**Finding the biaxial strain in its plane that gives TlI (single layer) a target electron affinity**

This entry searches for the biaxial strain in its plane at which TlI (single layer) has an electron affinity of 2.51 eV, within 0.01 eV. All runs use r2SCAN+rVV10 in VASP. Runs are available only at 0, +1.5, +3 and +6 %.

The search starts at 0 %. The result is 2.26 eV. The first run used the setting at the end of the range, and its value was too low. Only settings on one side remain. The next run uses +1.5 % and gives 2.34 eV. A linear estimate from the last two runs puts the target at about +4.7 %. The next run is at +6 %, the nearest setting. Result: 2.51 eV. This is within the tolerance. The search ends.